This search goes through 10 crystals with the rock-salt structure looking for a lattice parameter a of 5.487 Å (tolerance 0.060 Å). Each candidate is calculated on its own, using PET-MAD-S 1.6 in UPET 0.3.1.

The mean atomic mass of each candidate is already known:

```
candidate  mean atomic mass (u)
ZnSe                      72.18
NaCl                      29.22
HgSe                     139.78
NbC                       52.46
AlSb                      74.37
LiH                        3.97
CdSe                      95.69
InP                       72.90
SrSe                      83.30
SnSe                      98.84
```

Earlier results for crystals with the rock-salt structure show that those with a higher mean atomic mass mostly have a larger lattice parameter a, which helps pick the next candidate. The first run is NbC, giving 4.500 Å. Below target. Next is SnSe, with a higher mean atomic mass (98.84 u). Result: 6.030 Å. Drawing a straight line through the two latest points suggests a mean atomic mass near 82.38 u. So next is SrSe (83.30 u): 6.270 Å. The result for SrSe goes against the guide, so there is more at play than mean atomic mass. We keep going. Since the value exceeds the target, the next candidate is InP, whose mean atomic mass is lower at 72.90 u. Its result is 5.492 Å. That settles it: this is the crystal we were looking for.